For SnO2 (Pbcn), I searched for the biaxial strain in the (010) plane that brings the maximum zone-centre phonon frequency without LO shift to 722 cm⁻¹ ± 2 cm⁻¹. All runs used PBEsol in VASP. The available settings are limited to -2, -1, 0, +1 and +2 %, and I have no runs at any other value.

At 0 %, the first result was 713 cm⁻¹.

The value is below the target. To find the direction, I tried −1 %, which gave 722 cm⁻¹. The result lies within the tolerance of the target, so no further runs are needed.